Suppose we need a crystal with an electronic permittivity of 3.90, within 0.20, and we have 11 crystals that contain silver to choose from. The electronic permittivity is calculated with PBE+D3(BJ) in VASP 6.6.1, one candidate at a time.

The table below lists the band gap of all candidates, taken from calculations done earlier.

```
candidate	structure	band gap (eV)
AgAsNF	R3m	0.816
Ag2ICl	P4mm	1.267
ScAgCl4	P2/m	1.750
Ag2TeO3	Pma2	1.335
ScAgBr4	P2/m	1.345
Ag2SO4	Fddd	1.191
InAgCl4	C2/m	1.796
AgI	rock salt	0.553
AgCl	rock salt	0.905
AgI	zinc blende	1.342
AgSbBr4	P2/m	1.364
```

Earlier results for crystals that contain silver show that those with a larger band gap mostly have a lower electronic permittivity, and we can use this to guide our choice.

1. For ScAgBr4, the first candidate, the result is 4.57.
2. Since the result is too high, the next candidate should have a larger band gap. AgSbBr4, at 1.364 eV, gives 5.61.
3. Contrary to the rule, AgSbBr4 takes us further from the target. Clearly the band gap alone does not decide the outcome, so we carry on. To bring the value down toward the target, we pick a crystal with a larger band gap, namely ScAgCl4 with 1.750 eV. It yields 3.76.

That is close enough to 3.90, which makes this crystal the one we wanted. We needed three runs to find it.